### Selecting among crystals of two elements by mean nearest-neighbour distance

Among 12 crystals of two elements, one with a mean nearest-neighbour distance of 2.35 Å, within 0.04 Å, is sought. Calculations use r2SCAN in VASP, one candidate per run. Each candidate's mean atomic mass is known in advance:

```
candidate     structure  mean atomic mass (u)
SiGe3               R3m                 61.49
MgMn          CsCl type                 39.62
MgS              P6_3mc                 28.18
Mg2Bi            I4/mmm                 85.86
Zn2Ge      antifluorite                 67.80
MgZn2              C2/c                 51.69
Fe2B             I4/mcm                 40.83
CrO            P4_2/mmc                 34.00
YAs           CsCl type                 81.91
LiS            P6_3/mmc                 19.50
HfS2           fluorite                 80.87
CsK           CsCl type                 86.00
```

Among crystals of two elements, a higher mean atomic mass has mostly gone with a larger mean nearest-neighbour distance in earlier results. The search uses this to choose candidates.

HfS2 is calculated first and gives 2.68 Å. Zn2Ge follows, chosen for its lower mean atomic mass of 67.80 u. Result: 2.58 Å. Estimating linearly, the target corresponds to a mean atomic mass of about 37.74 u. MgMn, at 39.62 u, is run next and gives 2.84 Å. The rule of thumb fails for MgMn: its result is further from the target. Factors besides mean atomic mass play a part. MgS follows, chosen for its lower mean atomic mass of 28.18 u. Result: 2.45 Å. A straight line through the last two results puts the target at a mean atomic mass of about 25.25 u. Closest among those left is LiS (19.50 u), which gives 2.36 Å. The target is met within the tolerance, and this crystal ends the search.